Locating a target minimum direct gap among crystals that contain arsenic

The search concerns 12 crystals that contain arsenic, of which one with a minimum direct gap of 3.59 eV (within 0.10 eV) is wanted. Each minimum direct gap is calculated separately with PBEsol in GPAW 26.7.0. The geometries were taken from an earlier relaxation with PBE. Known values of the mean atomic mass are given for all candidates in the following table.

<table>
<tr><th>candidate</th><th>structure</th><th>mean atomic mass (u)</th></tr>
<tr><td>Al3Ga2As3P2</td><td>Cm</td><td>50.7</td></tr>
<tr><td>Tl3As5O9</td><td>P31m</td><td>66.6</td></tr>
<tr><td>LiCdAsO4</td><td>I-4</td><td>36.9</td></tr>
<tr><td>Al4SbAs2P</td><td>P3m1</td><td>51.3</td></tr>
<tr><td>Al3As2P</td><td>I-4m2</td><td>43.6</td></tr>
<tr><td>Al7InAs3P5</td><td>Cm</td><td>42.7</td></tr>
<tr><td>LiScAs2O7</td><td>C2</td><td>28.5</td></tr>
<tr><td>AlInAsP</td><td>P-4m2</td><td>61.9</td></tr>
<tr><td>Y2ScAsN4</td><td>Pmm2</td><td>44.2</td></tr>
<tr><td>CaAs2H4O8</td><td>P-1</td><td>21.5</td></tr>
<tr><td>NaAlAsI</td><td>Fmmm</td><td>62.9</td></tr>
<tr><td>NaLiAs2F12</td><td>R-3m</td><td>25.5</td></tr>
</table>

It is known from earlier results for crystals that contain arsenic that the minimum direct gap is mostly smaller when the mean atomic mass is higher. The search is directed accordingly.

The search starts with NaLiAs2F12, giving 4.62 eV.

As the value is too high, LiCdAsO4 is calculated next, its mean atomic mass being higher at 36.9 u. The result is 2.96 eV.

The last two results, joined by a straight line, suggest a mean atomic mass of about 32.6 u. Among those left, LiScAs2O7 (28.5 u) is closest, and it gives 3.55 eV.

This crystal matches the target of 3.59 eV, and the search is stopped.